The aim is to find the biaxial strain in the (0001) plane that brings the density of Mg4Zn3O7 (R3m) to 5.01 g/cm³ within 0.01 g/cm³. We calculate this with PET-OMat-S+D3(BJ) in UPET. We compute this quantity only at -0.5, 0, +0.5 and +1 %.

Starting at +1 %, we obtain a value of 4.94 g/cm³. The value so far is too low. Since stretching a crystal usually lowers its density, the next run uses +0.5 %, which gives 4.97 g/cm³. A linear estimate from the last two runs puts the target near -0.17 %, so we run at 0 %, the closest available setting, and obtain 5.00 g/cm³. The result meets the tolerance, and no further runs are needed.